Search among crystals of space group P6_3/mmc for a given maximum zone-centre phonon frequency without LO shift

Target: a maximum zone-centre phonon frequency without LO shift of 231.06 cm⁻¹ within 20.00 cm⁻¹, among 14 crystals of space group P6_3/mmc. Each candidate is calculated in turn with PBEsol in SIESTA 5.4.2.

Below are the bulk moduli of all candidates, as calculated earlier.

| candidate | bulk modulus (GPa) |
|---|---|
| ScN | 170.3 |
| CdWN2 | 212.9 |
| ZnWN2 | 308.9 |
| Si | 91.3 |
| LiTaO2 | 171.5 |
| LaZnSi | 87.4 |
| LuAuO2 | 132.0 |
| GaBiO3 | 151.1 |
| Hf2SN2 | 184.1 |
| Na3P | 26.8 |
| Al | 80.9 |
| Ag | 114.9 |
| ScInO3 | 163.0 |
| Au | 172.4 |

In earlier results for crystals of space group P6_3/mmc, bulk moduli and maximum zone-centre phonon frequencies without LO shift mostly rise together: a higher bulk modulus usually means a higher maximum zone-centre phonon frequency without LO shift. This guides the choice.

1. LiTaO2 first. Its maximum zone-centre phonon frequency without LO shift comes out as 698.00 cm⁻¹.
2. The result is too high, which points to a lower bulk modulus. The next candidate is therefore Na3P, with a bulk modulus of 26.8 GPa, and it gives 241.37 cm⁻¹.

Close enough to 231.06 cm⁻¹, so this is the crystal sought.